This protocol describes a search for the pressure at which the mean nearest-neighbour distance of ScAlN2 (R3m) equals 1.949 Å within 0.003 Å. All runs use r2SCAN in VASP. Keep in mind that calculations are possible at 0, 4, 8 and 16 GPa and at no other settings.

We start at 8 GPa and obtain 1.921 Å.

Known from physics: pressure usually brings the atoms closer together. With the current value too low, the search moves to 0 GPa and obtains 1.948 Å. With this, the target of 1.949 Å is met within the tolerance, and the search stops.